Sought: one of 12 crystals that contain cobalt with a density of states near the Fermi level of 0.562 states/eV per atom, within 0.030 states/eV per atom. Candidates are calculated one at a time with WC in SIESTA. All calculations used structures relaxed earlier with PBEsol.

The mean atomic mass of each candidate is already known:

| candidate | structure | mean atomic mass (u) |
|---|---|---|
| Fe2CoPt | Cmcm | 91.43 |
| AlCoCu | I4mm | 49.82 |
| MgCo2Si | Heusler | 42.56 |
| Fe5CoNi4 | P2/m | 57.29 |
| Co3Pt2Re3 | Amm2 | 140.70 |
| Co2NiRu | P4/mmm | 69.41 |
| MnCoGe | P6_3/mmc | 62.17 |
| Co3Ag | P-6m2 | 71.17 |
| CoNi | CsCl type | 58.81 |
| NbCo6W | P-6m2 | 78.79 |
| CaCoNiAs2 | I-4m2 | 61.51 |
| Co2Ni2PdPt3 | P4mm | 115.86 |

Among crystals that contain cobalt, those with a higher mean atomic mass have mostly had a higher density of states near the Fermi level in earlier results, and the search uses this. For CoNi, the first candidate, the density of states near the Fermi level is 1.792 states/eV per atom. This is too high, so the next candidate has a lower mean atomic mass: MgCo2Si, with 42.56 u. It gives 0.542 states/eV per atom. That is close enough to the target, and this crystal is the one looked for.